Our goal here is a lattice parameter a of 6.53 Å for MgBr2 (CdI2 type), within 0.02 Å. We vary the share of Br replaced by Cl and calculate each setting with PBE+D3(BJ) in VASP. The settings we can actually compute are 0, 25, 75 and 100 %, and that is the full list.

At 0 %, our first calculation gives 6.61 Å. Starting at an end of the range, we get a value that is too high. That leaves one direction to search in. 75 % comes next and gives 6.34 Å. If we draw a straight line through the last two points, it reaches the target near 22 %. We run the closest available setting, 25 %, and get 6.52 Å. We now hit 6.53 Å within the tolerance, which finishes the search after three runs.